The aim here is to find at which pressure the minimum direct gap of Y3Si6N11 (P4bm) comes to 4.56 eV, within 0.01 eV. I answer this with HSE06@PBE calculations in GPAW. All calculations start from structures that I relaxed previously with r2SCAN. Calculations can be carried out only at the following settings: 0, 3, 6, 9 and 12 GPa.

I began at 0 GPa and obtained 4.49 eV.
My first run, at an end of the range of settings, fell short of the target. With every remaining setting on one side of it, I continued with 6 GPa and obtained 4.56 eV.
The result agrees with the target within the tolerance, and the search was complete after two runs.